At which pressure does the density of KSnI3 (cubic perovskite) reach 4.85 g/cm³, within 0.06 g/cm³? Calculations with r2SCAN in VASP answer this. Only the values 0, 2, 4, 6 and 8 GPa can be sampled in the calculations.

The starting point is 6 GPa. It gives 4.63 g/cm³. The value so far is too low. We know that pressure raises the density. The next run therefore used 8 GPa. It gave 4.84 g/cm³. This meets the target of 4.85 g/cm³ within the tolerance. The search ends.